Our target is a density of 6.726 g/cm³, within 0.300 g/cm³, among 17 crystals of space group Cmm2. The density is calculated one crystal at a time with MACE-MPA-0 in MACE. We start from the known mean atomic mass of each candidate:

```
candidate   mean atomic mass (u)
NaYAg5Ir5                 134.36
ZrSiSn2O8                  40.39
Cu2Ag2SO                   65.15
Ba2CaTi3O9                 40.16
LuHf2NbO8                  62.74
Zn3CdSe2S2                 66.33
Hf2TaIrO8                  71.51
BaZrAg2Te4                119.34
SrCaZn5Ni5                 62.34
Nb4CN3                     53.21
HfCo5NiGe6                 74.43
Zr2TiSiO8                  32.20
Hf2TiVO8                   48.65
TaW                       182.39
Hf2VIrO8                   60.68
Hf2NbIrO8                  64.17
Si2GeSnO8                  31.29
```

Among crystals of space group Cmm2, a higher mean atomic mass mostly goes with a higher density, according to earlier results. That helps us pick the next candidate.

The first candidate, Ba2CaTi3O9, comes out at 5.082 g/cm³. That is too low, so next we take a crystal with a higher mean atomic mass: Hf2VIrO8, whose mean atomic mass is 60.68 u. It gives 8.554 g/cm³. A linear estimate from the last two results points to a mean atomic mass of roughly 49.88 u. The closest remaining candidate is Hf2TiVO8, at 48.65 u, which gives 6.921 g/cm³. That is within the tolerance, so the search is over.